r2SCANh calculations in VASP are used to find the strain along [001] under uniaxial stress at which Si3Sn3N8 (Pm) has a band gap of 2.76 eV, to within 0.01 eV. The calculations used structures previously relaxed with HSE06. Runs are limited to -1.6, -0.8, 0, +0.8 and +1.6 %.

First run at 0 %: 2.86 eV.
Too high. One run does not show which way to go, so a second run is made at +0.8 %: 2.81 eV.
Drawing a straight line through the last two results gives about +1.60 %. +1.6 % is the nearest setting and yields 2.76 eV.
This meets the target within the tolerance, and no further runs are needed.